### The density of crystals of space group P-62m and the search for a wanted value

The aim of this search is to find which of 12 crystals of space group P-62m has a density of 10.00 g/cm³, within 0.30 g/cm³. The density is calculated with PBEsol in CP2K for one candidate at a time.

The table below lists the candidates together with their mean atomic mass, which is already known.

| candidate | mean atomic mass (u) |
|---|---|
| CaAgAs | 74.3 |
| Ba2H3NO6 | 32.3 |
| Sr2H3NO6 | 24.0 |
| LuAgSi | 103.6 |
| CaBPF10 | 20.9 |
| Zr3Al3NiCu2 | 60.0 |
| Ca2H3NO6 | 16.1 |
| Ti4P2C | 37.9 |
| LaRhSn | 120.2 |
| PbBPF10 | 33.8 |
| HfRhGe | 118.0 |
| CaAgGe | 73.5 |

Earlier results for crystals of space group P-62m indicate that a higher mean atomic mass mostly goes together with a higher density. The choice of candidates was based on this. The search begins with Sr2H3NO6, for which the calculation gives 3.55 g/cm³. With the result too low, LuAgSi is chosen next for its higher mean atomic mass of 103.6 u. It gives 9.30 g/cm³. A straight line through the last two results puts the target at a mean atomic mass of about 113.3 u. Of the remaining candidates, HfRhGe comes nearest, with 118.0 u, and it gives 12.08 g/cm³. At this point the search comes to an end without a match. Taken together, the results so far and the rule that guided the search place the wanted crystal at a mean atomic mass between 103.6 u and 118.0 u, yet none of the candidates not yet tried falls in that interval. The closest result was that of LuAgSi, at 9.30 g/cm³.